**Screening of crystals of space group Amm2 that contain sulfur by transverse speed of sound**

Candidates: 12 crystals of space group Amm2 that contain sulfur. Wanted: a transverse speed of sound of 2.419 km/s, tolerance 0.030 km/s. The transverse speed of sound is computed candidate by candidate with PBEsol in VASP 6.6.1.

Known mean nearest-neighbour distances from earlier calculations, listed by candidate:

| candidate | mean nearest-neighbour distance (Å) |
|---|---|
| ZnCd3Te3S | 2.63 |
| Mg4GaInAg2S8 | 2.40 |
| MgZn2CdS4 | 2.36 |
| Mg3ZnTeSe2S | 2.52 |
| Mg2Cd2SeS3 | 2.48 |
| RbNbS3 | 2.50 |
| ZnCd2HgS4 | 2.43 |
| ZnCd3Se3S | 2.51 |
| Zn4TeSeS2 | 2.39 |
| Mg2ZnCdSeS3 | 2.43 |
| ZnCdHg2S4 | 2.43 |
| Cd4SeS3 | 2.54 |

Guide for this search: among crystals of space group Amm2 that contain sulfur, those with a larger mean nearest-neighbour distance mostly have a lower transverse speed of sound. This comes from earlier results.

Starting candidate: ZnCdHg2S4, with 1.764 km/s. The result is below the target. MgZn2CdS4 has a smaller mean nearest-neighbour distance (2.36 Å) and is tried next. It gives 2.500 km/s. A straight line through the last two results puts the target at a mean nearest-neighbour distance of about 2.37 Å. Zn4TeSeS2 comes nearest among those left, at 2.39 Å. It gives 2.429 km/s. This is the crystal the search was for. The search ends.